In this section I look among 12 sheets that contain sulfur for one whose electron affinity is 5.19 eV, to within 0.07 eV. Each candidate was calculated in turn with r2SCAN+rVV10, using the unnamed code.

The following table summarises the band gap of each candidate, taken from calculations carried out earlier.

| candidate | form | band gap (eV) |
|---|---|---|
| MoSeS | 2 layers | 1.2 |
| HgSO4 | 2 layers | 2.4 |
| AgBP2S6 | 3 layers | 1.4 |
| Li3AlGa2S6 | single layer | 3.2 |
| CrSBr | single layer | 1.1 |
| Li3Ga2FeS6 | single layer | 1.0 |
| In2SeS | single layer | 2.2 |
| Ga3SeS2 | 2 layers | 2.3 |
| HfS2 | 4 layers | 1.5 |
| SnS2 | 2 layers | 1.9 |
| Pt2Sn3S10 | single layer | 2.0 |
| Nb2S5 | 2 layers | 1.0 |

In earlier results for sheets that contain sulfur, the band gap and the electron affinity have mostly moved in opposite directions, a larger band gap going with a smaller electron affinity. I follow this trend in picking the next candidate. A first calculation, for Li3Ga2FeS6, gives 5.85 eV. As the value is too high, I went on to HfS2, whose band gap of 1.5 eV is larger. The calculation gives 5.18 eV. I stop here, since this crystal meets the target of 5.19 eV.